Our task is to find, among 8 crystals of space group P2/c, a crystal with a mean nearest-neighbour distance of 2.896 Å, within 0.020 Å. Each candidate is calculated in turn with PBEsol, using the unnamed code.

For each candidate the mean atomic mass is already known, as the following table shows.

| candidate | mean atomic mass (u) |
|---|---|
| LuNbO4 | 55 |
| InAg2Sn | 112 |
| NiWS4 | 62 |
| ZrTiO4 | 34 |
| Co8PdRu | 68 |
| NiWO4 | 51 |
| MnWO4 | 50 |
| NiWSe4 | 93 |

Among crystals of space group P2/c, a higher mean atomic mass has mostly gone together with a larger mean nearest-neighbour distance in earlier results. We use this trend to decide which candidate to try next. The search opens with MnWO4, whose calculated mean nearest-neighbour distance is 1.888 Å. Since the value is too low, the search turns to a higher mean atomic mass, choosing InAg2Sn (112 u). It gives 2.906 Å. This crystal thus meets the target of 2.896 Å within the tolerance, and the search is complete after two runs.